Matching a target Debye temperature among crystals that contain copper

Among 12 crystals that contain copper, a crystal with a Debye temperature of 155.52 K, within 8.00 K, was sought. Candidates were calculated one after another with PET-OMat-S in UPET 0.3.1. Earlier calculations had already given the volume per atom of every candidate. These values were as follows.

| candidate | structure | volume per atom (Å³) |
|---|---|---|
| NiCu5Sn2 | Pm | 14.11 |
| Ba2CuWSe6 | I4/m | 26.60 |
| Cu7Ge | Fm-3m | 12.28 |
| TiAl2Cu | Imm2 | 15.13 |
| AlGaCu2Rh2Ru2 | P4mm | 13.39 |
| CoNi5CuPt | I2_12_12_1 | 11.58 |
| CuPdO2 | R-3m | 11.43 |
| InTlCu2S4 | I-4 | 22.33 |
| MgCuO2 | Amm2 | 11.17 |
| GaCu6Sn | P-6m2 | 13.53 |
| Fe5Cu4Pt | P4/mmm | 12.32 |
| Cu5Ir3 | Cmm2 | 13.11 |

For crystals that contain copper, earlier results showed that the Debye temperature was mostly lower where the volume per atom was larger. The search made use of this.

1. Cu7Ge was calculated first and gave 314.42 K.
2. The value lay above the target. TiAl2Cu, with a larger volume per atom of 15.13 Å³, was calculated next and gave 445.45 K.
3. The result for TiAl2Cu moved away from the target, against the rule of thumb, so the volume per atom was not all that counted. The search went on. A result that high called for a larger volume per atom. The next candidate, Ba2CuWSe6, with a volume per atom of 26.60 Å³, gave 155.74 K.

This crystal met the tolerance, and the search stopped after three runs.